### Biaxial strain in the (100) plane and the density of Si2GeN4 (Pm)

The search described here concerns the biaxial strain in the (100) plane at which the density of Si2GeN4 (Pm) attains 4.14 g/cm³, allowing a deviation of 0.01 g/cm³. It relies on calculations with PET-OMAD-S, run in UPET. Results can be obtained at -3.6, -2.4, -1.2 and 0 %, and at no other settings.

The starting point is 0 %, which gives 3.96 g/cm³. It is known that stretching a crystal usually lowers its density. As the value at this stage is too low, the search proceeds to −1.2 %, which gives 4.02 g/cm³.

Drawing a straight line through the two most recent runs gives an estimate of about −3.6 %. Of the available settings, −3.6 % lies nearest, and the run there gives 4.14 g/cm³. The value falls within the accepted tolerance, which brings the search to an end after three runs.